Task: find the share of Ge replaced by Sn at which WSiGe (Cmmm) has a lattice parameter c of 4.601 Å ± 0.002 Å, using LDA in the unnamed code. You can run the calculation at 0, 8.33, 12.5 and 25 %, but at no other setting.

The first run, at 0 %, gives 4.574 Å.

Since the first run, at an extreme setting, came out too low, the search can only move in one direction. 8.33 % is next and yields 4.592 Å.

From a straight line through the last two points, the target lies at about 12.5 %. At 12.5 %, the nearest available setting, the run gives 4.600 Å.

The result is close enough to 4.601 Å, and the search ends here.